At which strain along [001] under uniaxial stress does the volume per atom of Nb2Co2SiGe (P-4m2) reach 15.513 Å³, within 0.010 Å³? This question is answered by calculations with MACE-MPA-0 in MACE 0.3.16. Runs are available at -2.4, -1.2, 0, +1.2 and +2.4 % and at no other settings.

At +1.2 %, the calculation yields 15.576 Å³.

The value obtained so far is too high. Since stretching a crystal usually gives it more volume, the next run uses −1.2 %, which gives 15.451 Å³.

A linear estimate from the last two runs places the target near 0.0 %. We therefore run at 0 %, the closest setting available, and obtain 15.514 Å³.

With this value the target of 15.513 Å³ is met within the tolerance, and the search is finished.